The aim here is to find the biaxial strain in the (001) plane at which the mean nearest-neighbour distance of MgSiP2 (I-42d) reaches 2.3158 Å, within 0.0008 Å. This is done with calculations using PET-OMAD-S in UPET. Only a fixed set of settings is available for the runs, namely -1.5, 0, +1.5 and +3 %.

The search starts at 0 %, where the result is 2.3216 Å.

Because stretching a crystal usually moves its atoms apart, and the value at this point is too high, it makes sense to move to -1.5 %. This run gave 2.3160 Å. Since this lies within the tolerance, no further runs are needed.